At what strain along [001] under uniaxial stress does FeNi6Pt (P4/mmm) reach a mean nearest-neighbour distance of 2.4942 Å, within 0.0007 Å? Calculations with EAM in LAMMPS 22 Jul 2025 can answer that, as follows. The set of settings is fixed at -1.5, -0.75, 0, +0.75 and +1.5 %, and runs outside that set are not possible.

The first calculation is at 0 % and yields 2.4892 Å.

The value so far is too low. Since stretching a crystal usually moves its atoms apart, the next setting to try is +0.75 %, which gives 2.4914 Å.

A linear estimate based on the last two runs suggests +1.70 %. The closest setting is +1.5 %, and the calculation there gives 2.4938 Å.

That is within tolerance of the target, so the search stops here.